### Looking for a crystal with a chosen formation energy among crystals that contain cobalt

I tried to identify which of 10 crystals that contain cobalt has a formation energy matching −2.636 eV/atom within 0.050 eV/atom. For this I ran PBE+U calculations in VASP 6.6.1, one candidate at a time.

The candidates and their known mean atomic mass are given in the following table.

\begin{tabular}{lrr}
\hline
candidate & structure & mean atomic mass (u) \\
\hline
Rb2Co2O3F2 & Cm & 41.6 \\
Rb3CoNi2F9 & P6\_3/mmc & 40.2 \\
MgGaCoO4 & Imma & 31.0 \\
Ca2GaCoO5 & Ima2 & 32.1 \\
MgCo2O3 & Immm & 31.7 \\
MnCo4O5 & P3m1 & 37.1 \\
BaCo2Ge2O7 & Cmcm & 42.7 \\
EuCo9P4 & I4/mcm & 57.6 \\
KNa2Co2F7 & Fmmm & 28.0 \\
CoRu2P2O10 & P2\_1/c & 32.2 \\
\hline
\end{tabular}

I chose the next candidate based on earlier results for crystals that contain cobalt, where a higher mean atomic mass usually comes with a higher formation energy. I began the search with Ca2GaCoO5 and obtained −2.509 eV/atom. The value was too high. I therefore picked MgCo2O3, with a lower mean atomic mass of 31.7 u, and got −1.660 eV/atom. The result for MgCo2O3 moved away from the target, against the rule of thumb, so the mean atomic mass is clearly not all that matters. I continued the search anyway. To bring the result down, I went to KNa2Co2F7, which has a lower mean atomic mass (28.0 u). Its result was −2.672 eV/atom. That meets the target of −2.636 eV/atom within the tolerance, so this is the crystal I wanted, found after three runs.